Search among crystals that contain boron for a given volume per atom

Target: volume per atom of 12.57 Å³, within 0.30 Å³, among 11 crystals that contain boron. Method SevenNet-l3i5, program SevenNet 0.13.0, one candidate per run.

Already available for all candidates is the mean atomic mass:

```
candidate      structure  mean atomic mass (u)
Cr3FeCoMoB4           Pm                  41.0
YCo2Ni2B            C222                  55.8
BN           zinc blende                  12.4
LuYIr6B2C2         P-6m2                 121.9
FeB                 Cmcm                  33.3
YGaBN3              P3m1                  35.2
LaCr2B6             Immm                  34.2
LaAl2B            P6_222                  50.9
AlIn2BN4              Cm                  40.4
RbB3C5              Amm2                  19.8
BP              wurtzite                  20.9
```

In earlier results for crystals that contain boron, the volume per atom is mostly larger where the mean atomic mass is higher. This was taken as a guide for the search among crystals that contain boron.

The first candidate is FeB. Its volume per atom comes out as 7.99 Å³. This is too low, so a crystal with a higher mean atomic mass is taken next: YCo2Ni2B, with 55.8 u. It gives 12.38 Å³. This result meets the target of 12.57 Å³, so the crystal sought has been found, after two runs.